Screening of crystals that contain calcium for a chosen minimum direct gap

One at a time, 10 crystals that contain calcium are calculated with PBE in GPAW 26.7.0 until one gives a minimum direct gap of 1.55 eV within 0.10 eV.

As a starting point, the table below gives the mean nearest-neighbour distance of each candidate from earlier calculations.

| candidate | structure | mean nearest-neighbour distance (Å) |
|---|---|---|
| SrCaTi2O6 | Cmcm | 2.0818 |
| CaHgGeSe3 | P-6 | 2.6477 |
| CaHfAl2O6 | Imm2 | 1.9574 |
| Ca4CSI2 | C2/m | 2.7682 |
| BaCaTi2O6 | Amm2 | 2.0279 |
| SrCaLi2H6 | P4/mmm | 1.9988 |
| CaSc2HfO6 | P4/mmm | 2.1337 |
| CaMgAsI | Pmm2 | 2.7577 |
| BaCaZr2O6 | Amm2 | 2.1610 |
| CaMg2As2 | P-3m1 | 2.7492 |

Earlier results for crystals that contain calcium indicate that those with a larger mean nearest-neighbour distance mostly have a smaller minimum direct gap, which is used to guide the search.

The calculation for SrCaTi2O6 comes first and returns 2.09 eV. Next is BaCaZr2O6, whose mean nearest-neighbour distance of 2.1610 Å is larger. Its result is 3.74 eV. With BaCaZr2O6, the rule of thumb based on mean nearest-neighbour distance fails, and the result moves away from the target. The search continues. A larger mean nearest-neighbour distance is needed, and CaMgAsI (2.7577 Å) is calculated next, returning 1.36 eV. Next comes CaMg2As2, whose mean nearest-neighbour distance of 2.7492 Å is closest to the linear estimate of 2.7101 Å. Its result is 1.55 eV. The result matches the target of 1.55 eV, so this crystal is the one sought.